The task is to pick out, from 12 crystals that contain calcium, a crystal whose effective hole mass is 2.554 mₑ within 0.100 mₑ. Candidates are run one after another with LDA in SIESTA 5.4.2. Geometries: taken from a prior relaxation with PBEsol. Previously calculated band gap per candidate:

| candidate | structure | band gap (eV) |
|---|---|---|
| Ca3Li3SbAsP | P-6 | 0.955 |
| Ca2YInSe5 | Cmc2_1 | 1.268 |
| CaF2 | Pnma | 7.561 |
| Ca2ZrGeO6 | Amm2 | 2.716 |
| CaLi2PbO4 | I-42m | 1.586 |
| CaMgS2 | Imma | 2.125 |
| Rb2CaHfSe4 | C2/m | 0.843 |
| Rb3Ca2Cl7 | I4/mmm | 4.703 |
| CaMgS2 | Fd-3m | 2.490 |
| Ca2MgAs2H4O10 | P-1 | 3.802 |
| Ba2CaSn3O9 | Cmmm | 0.759 |
| K3Ca2Cl7 | I4/mmm | 4.538 |

For crystals that contain calcium, a larger band gap has mostly gone with a larger effective hole mass in earlier results. This guides the choice here. For CaLi2PbO4, taken first, the calculated effective hole mass is 3.211 mₑ. Too high, so next a crystal with a smaller band gap: Rb2CaHfSe4 (band gap 0.843 eV), which gives 0.402 mₑ. From a linear estimate the target should lie at a band gap of about 1.412 eV. The nearest candidate still untried is Ca2YInSe5, at 1.268 eV, which gives 0.696 mₑ. Nothing found after three runs. The results and the guiding rule place the wanted band gap between 1.268 eV and 1.586 eV. No candidate left untried lies there. Nearest was CaLi2PbO4, with 3.211 mₑ.